### Candidates among crystals of space group R3c for a specified Debye temperature

Using MACE-MPA-0 in MACE 0.3.16, I calculate the Debye temperature of one candidate at a time, looking among 15 crystals of space group R3c for a value of 710.8 K within 20.0 K. Earlier calculations give the mean nearest-neighbour distance of each candidate:

| candidate | mean nearest-neighbour distance (Å) |
|---|---|
| ZnSiO3 | 1.84 |
| LiTaO3 | 1.95 |
| MgTiO3 | 1.90 |
| AlInC3N6 | 1.39 |
| Ag3PO3 | 1.94 |
| AlInO3 | 1.95 |
| ScGaO3 | 1.98 |
| TiInO3 | 2.01 |
| ScInO3 | 2.10 |
| CdSnO3 | 2.11 |
| AlGaSe3 | 2.52 |
| Ag3AsO3 | 2.01 |
| YGaO3 | 2.03 |
| NaBiO3 | 2.16 |
| MgHfO3 | 2.05 |

For crystals of space group R3c, earlier results show mean nearest-neighbour distance and Debye temperature mostly moving in opposite directions: a larger mean nearest-neighbour distance usually means a lower Debye temperature. I pick candidates accordingly. First, YGaO3: 473.3 K. Below the target, so the next candidate should have a smaller mean nearest-neighbour distance. MgTiO3, at 1.90 Å, gives 677.9 K. A straight line through the last two results puts the target at a mean nearest-neighbour distance of about 1.88 Å. Of those left, ZnSiO3 comes nearest (1.84 Å), and it gives 777.4 K. After three runs, I find no untried candidate with a mean nearest-neighbour distance between 1.84 Å and 1.90 Å, which is the range where the results so far and the search rule place the wanted crystal. The closest result was that of MgTiO3, at 677.9 K.